For MgCl2 (rutile), the biaxial strain in the (001) plane is varied until the density reaches 2.396 g/cm³ within 0.006 g/cm³. Each run is a PBE+D3 calculation in CP2K 2026.2. No values are stored for settings other than -2, -1, 0, +1 and +2 %.

First, at 0 %: 2.339 g/cm³. The value so far is too low. Since stretching a crystal usually lowers its density, the next run uses -2 %, which gives 2.394 g/cm³. This is within the tolerance, so the search ends here.